For PbTeO3 (P2_1/m), the task is to tune the strain along [010] under uniaxial stress until the transverse strain is 0.260 % to within 0.080 %. The calculations were done with PBEsol in VASP 6.6.1. For reference, the setup only allows runs at -2, -1, +1 and +2 %.

The first run, at +2 %, gives -0.954 %. As the value is too low and a crystal that is stretched in one direction usually shrinks across it, the search shifts to +1 %. That run gave -0.482 %. A straight line through the last two runs hits the target at about -0.6 %. The nearest setting available is -1 %, which gives 0.303 %. That sits within the tolerance of the target, so no further runs are needed. Total: three runs.